# The mean nearest-neighbour distance of Rb2O (antifluorite) as a function of pressure

Using the unnamed code with HSE06, we search for the pressure giving Rb2O (antifluorite) a mean nearest-neighbour distance of 2.882 Å, within 0.003 Å. We can run at 0, 0.5, 1, 1.5 and 2 GPa only.

First, at 1 GPa: 2.899 Å. The value so far is too high. Since pressure usually brings the atoms closer together, the next run uses 2 GPa, which gives 2.870 Å. Linearly, the last two runs point to about 1.59 GPa. Running at 1.5 GPa, the nearest available, yields 2.884 Å. That is close enough to the target of 2.882 Å, and the search stops here.